This section searches 10 crystals that contain niobium for a mean nearest-neighbour distance of 2.17 Å within 0.03 Å, calculating one candidate after another with PET-OMat-S in UPET 0.3.1. The following table gives the known mean atomic mass of all candidates.

```
candidate    structure  mean atomic mass (u)
TaNb3Bi2As2         Cm                128.43
ZrNb3Si4            Pm                 60.29
Ta2NbC3          P-62c                 81.81
Ba2NbFeO6        Fm-3m                 51.94
Nb3Al5            Pmmm                 51.70
Ti3NbO8           C2/m                 30.37
TiTa2NbB4         P2/m                 68.24
TaNbPt6         P4/mmm                180.54
TiNb2CrN4         P2/m                 42.71
NbMoN           P4/nmm                 67.62
```

The choice is guided by earlier results for crystals that contain niobium, in which a higher mean atomic mass was mostly accompanied by a larger mean nearest-neighbour distance.

Calculation begins with TaNbPt6, which gives 2.82 Å. Too high. Next: Ta2NbC3, with a lower mean atomic mass (81.81 u). Result: 2.15 Å. With this result the crystal matches the target of 2.17 Å within the tolerance, and the search stops.